Target: a change in volume per atom of -2.7 % for V3MoO8 (Cm), within 0.2 %. Variable: pressure. Method: LDA in the unnamed code. Only the following settings are available: 3, 6, 9 and 12 GPa.

A first calculation at 12 GPa yields -7.1 %. A value that is too low at an end setting leaves one direction open. The search takes that direction. 6 GPa gives -4.3 %.

The last two runs define a straight line. It hits the target near 2.6 GPa. The run at 3 GPa, the nearest setting, gives -2.6 %. The tolerance is met. The search stops here.

All runs are collected below. They appear in the order in which they were made.

```
pressure (GPa)  change in volume (%)
12                              -7.1
6                               -4.3
3                               -2.6
```